### Volume per atom as the selection criterion among crystals of space group R-3m that contain oxygen

This search looked for a volume per atom of 18.79 Å³, within 0.50 Å³, among 12 crystals of space group R-3m that contain oxygen. The volume per atom was computed candidate by candidate with PBE in the unnamed plane-wave code. The candidates and their known mean atomic masses are listed below.

```
candidate  mean atomic mass (u)
BaZrO2                       65
YOF                          41
TaAl3O                       56
Ge2SbO3                      53
Cd3O2                        74
Mg2Ti2O3                     27
W2O                         128
LiNbO3                       30
CoPdO2                       49
Mg2SnO3                      36
Sn3O2                        78
Bi4O                        170
```

The search drew on earlier results for crystals of space group R-3m that contain oxygen, in which a higher mean atomic mass mostly coincided with a larger volume per atom. The first candidate was Mg2SnO3, with a calculated volume per atom of 11.82 Å³. Too low. A higher mean atomic mass was sought, and Cd3O2, at 74 u, gave 18.77 Å³. This crystal met the target, so the search stopped here.